We ask at which share of C replaced by N the bulk modulus of TiC (rock salt) reaches 284.1 GPa, within 2.0 GPa, and answer with PBEsol calculations in VASP. Here the calculation accepts only a few settings, namely 0, 25, 50, 75 and 100 %.

At 25 %, our first run yields 276.0 GPa.

We fall short of the target, but one point does not tell us which way to move. A second run at 50 % gives 284.2 GPa. We are now within the tolerance, so no further run is needed. The search takes two runs in total.